Among 13 crystals of space group F-43m, we want one with a formation energy of −0.4709 eV/atom, give or take 0.1000 eV/atom. The calculations use r2SCAN in VASP 6.6.1 and treat one candidate per run. For each candidate, the mean nearest-neighbour distance is already available from earlier calculations. The values are as follows.

```
candidate	mean nearest-neighbour distance (Å)
SrCaHfTiO6	2.1294
CsKAgAuCl6	2.7493
CaY4CdSe8	2.7729
BaSrHfSnO6	2.2286
TiGeO4	1.7573
Ag2AuGe	2.8402
MnCoRhGe	2.5537
BaCaZrHfO6	2.2348
NaNdMgHg	3.3010
Li2AuGe	2.6726
Al5AuS8	2.3413
CsRbZrCl6	2.7382
BaTiGaIr	2.9368
```

To choose the next candidate, the workflow relies on earlier results for crystals of space group F-43m: in these, a larger mean nearest-neighbour distance mostly comes with a higher formation energy.

The search begins with TiGeO4, whose formation energy is −2.4445 eV/atom. The target lies above this result, so the search continues with Al5AuS8, which has a larger mean nearest-neighbour distance of 2.3413 Å. It yields −1.0947 eV/atom. A straight line through the last two results puts the target at a mean nearest-neighbour distance of about 2.6112 Å. Of the candidates left, MnCoRhGe comes nearest (2.5537 Å), and it gives −0.4439 eV/atom. MnCoRhGe meets the target with −0.4439 eV/atom, after three runs.